## The net spin moment per atom across crystals with the Heusler structure that contain cobalt and how to hit a target

Using VASP 6.6.1 with PBE, we calculate the net spin moment per atom of 10 crystals with the Heusler structure that contain cobalt one at a time until one comes within 0.02 μB of 1.28 μB. The table below summarizes what earlier calculations give for the mean nearest-neighbour distance of each candidate.

| candidate | mean nearest-neighbour distance (Å) |
|---|---|
| VCo2Si | 2.4554 |
| MnCo2Si | 2.4362 |
| VCo2Pb | 2.6520 |
| Ta2CoW | 2.7437 |
| VCo2Ge | 2.4983 |
| CrCo2Si | 2.4386 |
| VCo2Sn | 2.6059 |
| Cr2GaCo | 2.5506 |
| FeCo2Si | 2.4330 |
| CoRu2Sn | 2.6823 |

Earlier work on crystals with the Heusler structure that contain cobalt suggests a helpful rule for them: where the mean nearest-neighbour distance is larger, the net spin moment per atom is mostly smaller. This guides the choice. The first candidate is VCo2Sn, with a net spin moment per atom of 0.75 μB. Too low, so a smaller mean nearest-neighbour distance is called for. The next choice is CrCo2Si, at 2.4386 Å, and it yields 1.00 μB. That is too low, so we turn to a crystal with a smaller mean nearest-neighbour distance: FeCo2Si, whose mean nearest-neighbour distance is 2.4330 Å. It gives 1.35 μB. That is too high, so we turn to a crystal with a larger mean nearest-neighbour distance: MnCo2Si, whose mean nearest-neighbour distance is 2.4362 Å. It gives 1.25 μB. No untried candidate has a mean nearest-neighbour distance between 2.4330 Å and 2.4362 Å, which is where the results so far and the search rule place the wanted crystal. The search therefore ends here without a hit, with MnCo2Si closest at 1.25 μB.